# Which of the crystals of three elements has the density we want

The question is which of 16 crystals of three elements reaches a density of 10.2 g/cm³, give or take 0.3 g/cm³. Each candidate gets its own PBEsol calculation in VASP. What we do know up front is the mean atomic mass of every candidate:

```
candidate  structure  mean atomic mass (u)
Y2InN3          Pmmm                 55.78
Zr3W2Si3    P6_3/mcm                 90.70
IrTeO           P3m1                111.94
PtRhIr2       I4/mmm                170.61
ZnGeTe2       I4/mcm                 98.30
Ti2CuRu       P4/mmm                 65.09
Sc3Ga2N5      I4/mmm                 34.43
Cu2PI           R-3m                 71.24
Na4PdPt         R-3m                 65.58
GaNi2Bi       Pmc2_1                 99.02
Y3InO          Pm-3m                 79.51
HfC5N8           I-4                 25.04
Li2CO3      P6_3/mcm                 12.31
ZrTiO4        P4/nbm                 33.85
HgSiO3          C2/m                 55.33
Ag12Sn3Sb       Fmm2                110.77
```

For crystals of three elements, a higher mean atomic mass has mostly gone with a higher density in earlier results, so that's a useful guide here.

Starting with HgSiO3, the result is 7.9 g/cm³.

This is too low. A crystal with a higher mean atomic mass is next. This is Y3InO, with a mean atomic mass of 79.51 u. It gives 6.3 g/cm³.

So Y3InO took us further from the target, even though mean atomic mass said otherwise. Mean atomic mass is only a rough guide, and the search continues. Since the result is below the target, we pick IrTeO with its higher mean atomic mass of 111.94 u. That gives 11.3 g/cm³.

A linear estimate from the last two runs points to a mean atomic mass of around 104.81 u. So next is GaNi2Bi, at 99.02 u, and the result is 10.4 g/cm³.

That matches the target of 10.2 g/cm³ within the tolerance, so this crystal is the one we wanted.